We calculate the density of 9 crystals that contain selenium one by one with PBE+D3(BJ) in VASP 6.6.1 until one lands within 0.08 g/cm³ of 5.11 g/cm³. The mean atomic mass is known beforehand for each candidate:

```
candidate,structure,mean atomic mass (u)
As2Se2S,C2/m,68.0
MgSbSe3,R-3,76.6
Bi2SeS2,Pm,112.2
BiSbTe2Se,P2_1/m,133.0
HfTaW2Se8,P-6m2,113.2
NbMo3Se2S6,Pm,60.9
In2SeS,R3m,85.2
BiSb3Te2Se4,R3m,114.5
Sn2Te2SeS,Cm,100.6
```

The choice draws on earlier results for crystals that contain selenium: where the mean atomic mass is higher, the density is mostly higher as well.

Starting with Bi2SeS2, we obtain 7.05 g/cm³. That is too high, so the next candidate has a lower mean atomic mass: MgSbSe3, at 76.6 u. It gives 4.94 g/cm³. The straight line through the two latest results hits the target near a mean atomic mass of 79.5 u. In2SeS, at 85.2 u, is the nearest remaining choice and returns 5.11 g/cm³. The result lies within the tolerance, so this is the crystal we look for, found after three runs.